The aim of this part of the work was to locate the strain along [100] under uniaxial stress for which the uniaxial stress of TiTaCo6 (P4/mmm) equals 4.8 GPa within a tolerance of 0.5 GPa. The calculations were carried out with PBEsol in VASP. Since runs are possible only at -2, -1, +1 and +2 %, the answer is restricted to these values.

The search started from +1 %, which gives a value of 2.4 GPa. It is known that more stretching needs more tensile stress. As the current result was too low, this pointed to +2 % as the next setting, and the run there gave 4.7 GPa. This is close enough to the target of 4.8 GPa to fall within the tolerance, which ended the search.